Goal: a minimum direct gap of 0.50 eV, with a tolerance of 0.05 eV. Candidates: 12 crystals that contain cadmium. Method: PBEsol in VASP, one crystal per run. For all candidates, the mean atomic mass is available beforehand:

```
candidate   structure  mean atomic mass (u)
MgCdO2           R-3m                 42.18
MgCd2Se3        I-4m2                 81.01
CdTe2            Pa-3                122.54
Mg3CdSe4         Amm2                 62.65
InCdPS            R3m                 72.57
Cd3SnTeSe3       P3m1                102.56
Cs2CdPbI6       Fm-3m                134.68
Cd4Se3S           R3m                 89.83
Zn5CdTe5Se       P3m1                 96.36
Zn2CdTe2S          Cm                 88.40
MgCd4Te5        I-4m2                111.19
CdS          wurtzite                 72.23
```

For crystals that contain cadmium, a higher mean atomic mass has mostly come with a smaller minimum direct gap in earlier results, and the choice uses this.

The first candidate is Mg3CdSe4. Its minimum direct gap comes out as 1.80 eV. Too high. A crystal with a higher mean atomic mass comes next: CdTe2, at 122.54 u. It gives 0.47 eV. This is the crystal that was looked for.